Search over 10 crystals that contain indium for a maximum zone-centre phonon frequency without LO shift of 679 cm⁻¹, within 20 cm⁻¹. Method: revPBE. Program: SIESTA. One candidate per run. The table below gives the mean nearest-neighbour distance of every candidate. These values come from earlier calculations.

```
candidate	structure	mean nearest-neighbour distance (Å)
In2O3	R-3c	2.186
YIn2N3	P-3m1	2.407
InAlN2	P-4m2	2.003
InP	wurtzite	2.609
InP	zinc blende	2.608
InAlN2	P3m1	1.981
ScInN2	P-4m2	2.147
ScAlIn2O4	P-3m1	2.120
InBN2	P-4m2	1.806
GaInSb2	P3m1	2.782
```

For crystals that contain indium, earlier results indicate that the maximum zone-centre phonon frequency without LO shift is mostly lower where the mean nearest-neighbour distance is larger. The search uses this to decide which candidate to try.

The first candidate is ScAlIn2O4. Its maximum zone-centre phonon frequency without LO shift is 601 cm⁻¹.

Below the target. A smaller mean nearest-neighbour distance is needed, so InAlN2 (P-4m2) comes next, with 2.003 Å. Its result is 607 cm⁻¹.

That is too low. So the next candidate has a smaller mean nearest-neighbour distance: InBN2, with 1.806 Å. It gives 865 cm⁻¹.

A linear estimate from the last two results gives a mean nearest-neighbour distance of about 1.948 Å. The nearest candidate left is InAlN2 (P3m1) (1.981 Å). Result: 689 cm⁻¹.

This is the one that was looked for, with the target of 679 cm⁻¹ met.